Calculations with MACE-MPA-0 in MACE 0.3.16 are carried out at several settings of biaxial strain in the (0001) plane in order to determine where the mean nearest-neighbour distance of Al2Ga2Sb3As (R3m) reaches 2.6073 Å, within 0.0009 Å. The set of admissible settings is restricted to -1.5, -1, -0.5 and 0 %.

A first calculation is carried out at -1.5 %. It gives 2.5897 Å. With the value too low, the relation that stretching a crystal usually moves its atoms apart determines the side on which to continue. The run at -0.5 % returns 2.6012 Å.

A straight line through the last two runs reaches the target at about +0.03 %. The nearest available setting is 0 %, which gives 2.6071 Å. As this lies within the tolerance, the search terminates here.